Mean nearest-neighbour distance of InGaZnO4 (R3m) as a function of biaxial strain in the (0001) plane: locating a target value

The question addressed here is which biaxial strain in the (0001) plane gives InGaZnO4 (R3m) a mean nearest-neighbour distance of 2.002 Å, to within 0.001 Å. Runs are carried out with PET-OMat-S+D3(BJ) in UPET 0.3.1. Only the settings -1.6, -0.8, 0, +0.8 and +1.6 % are available for these runs.

The search begins at -0.8 %, where the value is 1.995 Å.

It is known that stretching a crystal usually moves its atoms apart. With the present value too low, the search therefore moves to +0.8 %, which returns 2.002 Å. That lies within tolerance of the target of 2.002 Å, and the search stops after two runs.